**On the strain along [110] under uniaxial stress needed for a given volume per atom in SiGeS4 (I-4)**

For SiGeS4 (I-4), the aim is a volume per atom of 24.832 Å³, within 0.020 Å³, and the strain along [110] under uniaxial stress needed for it is sought through calculations with PBE in Quantum ESPRESSO. Runs could be performed at 0, +1.2, +2.4 and +3.6 % and at no other settings.

A first calculation at 0 % gives 24.355 Å³.

The value so far was too low. Since stretching a crystal usually gives it more volume, the next run moved to +1.2 %, which gave 24.518 Å³.

On a straight line through the two latest results, the target falls at about +3.5 %, and the run at +3.6 %, the nearest available setting, gives 24.836 Å³.

Since this is within the tolerance of the target value, the search was complete after three runs.